**Finding the pressure that gives Hf4CN2 (Cmme) a target density**

The aim is to find the pressure that brings the density of Hf4CN2 (Cmme) to 13.8 g/cm³, within 0.1 g/cm³. Each run is a PET-OMAD-S calculation in UPET 0.3.1. For reference, the available settings are 0, 2.5, 5 and 10 GPa, and no others.

The first run, at 2.5 GPa, gives 13.6 g/cm³. A value that is too low calls for a change of setting, and pressure raises the density. The next choice is 5 GPa, with a result of 13.8 g/cm³. The result meets the target within the tolerance, which ends the search after two runs.